### Finding the biaxial strain in the (110) plane at which GaP (zinc blende) reaches a target effective electron mass

Target: an effective electron mass of 0.365 mₑ for GaP (zinc blende), with a tolerance of 0.007 mₑ. We vary the biaxial strain in the (110) plane and calculate each case with GLLB-SC in GPAW. Structure relaxation was done first, with PBEsol, and the values here build on those structures. Only -2, -1, 0 and +2 % are possible settings for a run here.

Starting from 0 %, we obtain 0.316 mₑ. The value falls short, but one run gives no direction. At -2 % we get 0.378 mₑ. The target lies between the results at -2 % and 0 %, so we try -1 % in between. It gives 0.343 mₑ. -2 % and -1 % are neighbouring settings, and the target of 0.365 mₑ lies between their results. Neither result is within the tolerance, though. The closer one is -2 %, at 0.378 mₑ. A straight line between the two results reaches 0.365 mₑ at about -1.6 %.